**Finding the biaxial strain in the (10-10) plane at which PtRh (R-3m) reaches a set density of states near the Fermi level**

Using PBE in SIESTA 5.4.2, runs at several settings of biaxial strain in the (10-10) plane are made until the density of states near the Fermi level of PtRh (R-3m) lies within 0.01 states/eV per atom of 1.65 states/eV per atom. Only the following settings are available: -4.5, -3, -1.5 and 0 %.

The first run, at 0 %, gives 1.81 states/eV per atom.

At the outermost setting the value was already too high. The remaining settings therefore all lie on one side, and -3 % comes next, giving 1.65 states/eV per atom. The search therefore ends here, after two runs, with a result close enough to 1.65 states/eV per atom.